Solution: a crystal among crystals that contain aluminium with a set volume per atom

Problem: find a crystal among 13 crystals that contain aluminium with a volume per atom of 17.74 Å³, within 0.20 Å³. Method: calculate the volume per atom with r2SCAN in the unnamed code, candidate by candidate.

The following table gives the known mean atomic mass for each candidate.

| candidate | structure | mean atomic mass (u) |
|---|---|---|
| Mn3Al2Re | Amm2 | 67.50 |
| Al3In2N5 | R-3m | 38.06 |
| Al2O3 | R-3c | 20.39 |
| Al2GaN3 | Cmc2_1 | 27.62 |
| YAlSi2O7 | C2 | 25.82 |
| Hf2AlCu | Heusler | 111.88 |
| Nb2AlC | P6_3/mmc | 56.20 |
| Al5Cu | I4/mcm | 33.08 |
| AlPt | P2_13 | 111.03 |
| Al5Ag | Pmmm | 40.46 |
| TiTaVAl5 | P4/mmm | 51.83 |
| AlGaCu10Hg4 | Cmmm | 95.91 |
| AlCu2Au | Heusler | 87.76 |

The choice is guided by earlier results for crystals that contain aluminium, in which a higher mean atomic mass mostly comes with a larger volume per atom.

1. The search starts with Nb2AlC, which gives 14.54 Å³.
2. The value falls short of the target, which points to a crystal with a higher mean atomic mass. AlGaCu10Hg4 has 95.91 u, and its calculation gives 14.16 Å³.
3. Contrary to expectation, the result for AlGaCu10Hg4 lies further from the target. The mean atomic mass is only a rough guide, and we continue. Since the value is too low, we choose Hf2AlCu, whose mean atomic mass is higher, at 111.88 u. Its result is 17.66 Å³.

This is the crystal we were looking for, so the search ends here.